### Selection from crystals of space group I4/mmm by volume per atom

Which of 10 crystals of space group I4/mmm has a volume per atom of 24.68 Å³ within 0.50 Å³? To answer this, the volume per atom was calculated candidate by candidate using PBE in the unnamed plane-wave code.

The following table lists the known mean atomic mass of each candidate.

<table>
<tr><th>candidate</th><th>mean atomic mass (u)</th></tr>
<tr><td>YAl2GaN4</td><td>34</td></tr>
<tr><td>FeCo2</td><td>58</td></tr>
<tr><td>Sc3GaN4</td><td>33</td></tr>
<tr><td>CaPd2P2</td><td>63</td></tr>
<tr><td>CsAuBr3</td><td>114</td></tr>
<tr><td>BaSrCa2Ti4O12</td><td>34</td></tr>
<tr><td>WSi2</td><td>80</td></tr>
<tr><td>Sr4Ti3O10</td><td>38</td></tr>
<tr><td>Zr3TiO8</td><td>37</td></tr>
<tr><td>CrN</td><td>33</td></tr>
</table>

For crystals of space group I4/mmm, earlier results indicate that the volume per atom tends to be larger when the mean atomic mass is higher. This was used to select the next candidate.

The search starts with FeCo2, which gives 11.22 Å³. Too low. Moving to a higher mean atomic mass, the next candidate is CsAuBr3 (114 u), which yields 37.22 Å³. Connecting the last two results by a straight line gives a mean atomic mass of about 87 u for the target. The next candidate, WSi2 (80 u), gives 13.67 Å³. The search ended without a match. From the results obtained and the selection rule, the target crystal is expected to have a mean atomic mass between 80 u and 114 u, but none of the untried candidates falls in this interval. The closest value was obtained for WSi2, at 13.67 Å³.